Search over biaxial strain in the (100) plane for a chosen strain normal to the plane of LaZnPO (P4/nmm)

Question: at which biaxial strain in the (100) plane does the strain normal to the plane of LaZnPO (P4/nmm) reach -0.47 %, within 0.05 %? I answer it with r2SCAN calculations in VASP. I can only run the calculations at -1, -0.5, +0.5 and +1 %.

At +0.5 % the first run gives -0.24 %. A crystal that is stretched in a plane usually gets thinner across it. With the current value too high, that points me to +1 %, and the run there gives -0.47 %. The result matches the target of -0.47 % closely enough, so I end the search.